### A crystal with a target bulk modulus from a set of crystals that contain palladium

Among 13 crystals that contain palladium, we search for one with a bulk modulus of 112.74 GPa, within 5.00 GPa. Candidates are calculated one at a time with SevenNet-0 in SevenNet. Earlier calculations give the volume per atom of each candidate, listed below.

```
candidate                 volume per atom (Å³)
Co2PdPt (C2/m)                          13.500
Co2Cu4PdPt (P4mm)                       12.575
HfPd5 (F-43m)                           16.519
Pd3PtGe4 (Pm)                           16.704
KPdF3 (cubic perovskite)                16.044
SrCa3In2Pd4 (P1)                        24.297
NiPd (WC type)                          13.380
Fe2Ni2PdPt3 (Pmm2)                      13.575
Co6PdPtSi8 (R3)                         11.844
Fe2PdPt (I4/mmm)                        13.823
In2Pd3Ge (R-3m)                         17.776
CoPdPt (P3m1)                           14.105
Ni3Pd2Pt3 (P4mm)                        13.916
```

For crystals that contain palladium, earlier results show that a larger volume per atom mostly goes with a lower bulk modulus, and the choice of candidates follows this. First, Fe2Ni2PdPt3 is calculated: 180.09 GPa. This is too high, so a crystal with a larger volume per atom is next: Pd3PtGe4, at 16.704 Å³. It gives 109.45 GPa. The result is within tolerance, and the search ends with this crystal after two runs.